# In-plane stress of NbV2MoO8 (Cmmm) as a function of biaxial strain in the (100) plane

The aim is to find the biaxial strain in the (100) plane at which the in-plane stress of NbV2MoO8 (Cmmm) reaches 8.553 GPa, within 1.000 GPa. Calculations with PBE in VASP are used to answer this. Calculations are available only at -2, -1, +1 and +2 %, so the question can be answered only for these settings.

Starting at -1 %, the calculation returns -5.344 GPa. Given that more stretching needs more tensile stress, and that the present value is too low, the setting +2 % follows. Its result is 8.031 GPa. This lies within the tolerance, and the search ends.